To find which of 14 crystals of space group P-3m1 reaches a Young's modulus of 180 GPa within 10 GPa, calculations with SevenNet-l3i5 in SevenNet 0.13.0 are made candidate by candidate.

For each candidate, earlier calculations give the volume per atom shown in the table.

```
candidate   volume per atom (Å³)
ScGaCu2O4                 12.182
Ba3TiNb2O9                13.957
MnPd9Pt2                  15.284
Al2Mo4CN                  13.268
HfAl4C4                   11.830
Sr3HfNb2O9                13.856
In3CuAu2                  22.021
TiTaNbC3                  10.973
GePb2S3                   24.763
LaAl2Pb2                  28.881
TaMoN2                    10.915
CdSn2S3                   23.559
Cr3NiPb4                  23.052
PdRu                      14.799
```

Since earlier results for crystals of space group P-3m1 show a larger volume per atom mostly going with a lower Young's modulus, the candidates are chosen accordingly.

The search starts with PdRu, which gives 163 GPa.

That is too low, so a crystal with a smaller volume per atom comes next: Sr3HfNb2O9, whose volume per atom is 13.856 Å³. It gives 181 GPa.

Since this is within the tolerance of the target value, this crystal is the one that was looked for, found after two runs.